Among 11 crystals that contain silicon, I searched for one with a band gap of 0.726 eV, to within 0.090 eV, calculating candidates one by one with HSE06 in PySCF 2.15.1. I used structures relaxed with PBE as input for these calculations.

The candidates and their mean atomic masses, which are already known:

```
candidate,mean atomic mass (u)
Si7Sn (P-43m),39
Si5Ge (P3m1),36
Si6GeSn (R3m),45
ZrSiO4 (Cmmm),31
Si2Sn (P3m1),58
SiC (Imm2),20
SiGe (P-3m1),50
TiSiO4 (Cmmm),23
Si7C (P-4m2),26
SiGe3 (Cmcm),61
SiGeO4 (Cmmm),27
```

For crystals that contain silicon, earlier results suggest that the band gap is mostly smaller when the mean atomic mass is higher. I pick the next candidate with this in mind.

I start with SiGeO4, which gives 4.366 eV. Too high, so I move to a higher mean atomic mass and pick SiGe3 (61 u). The result is 0.761 eV. This crystal meets the target within the tolerance, and I stopped after two runs.